### Adjusting pressure to reach a chosen volume per atom in BaZr2SnO6 (P4/mmm)

Task: set the pressure so that the volume per atom of BaZr2SnO6 (P4/mmm) is 14.7 Å³, within 0.1 Å³. Method: MACE-MPA-0. Program: MACE. Calculations can be done at 0, 2, 4 and 8 GPa and at no other setting.

Start at 0 GPa. The run gives 15.1 Å³.

Result so far: too high. From physics, pressure lowers the volume per atom. The search therefore continues with 4 GPa, which gives 14.7 Å³.

This matches 14.7 Å³ within the tolerance. The search stops after two runs.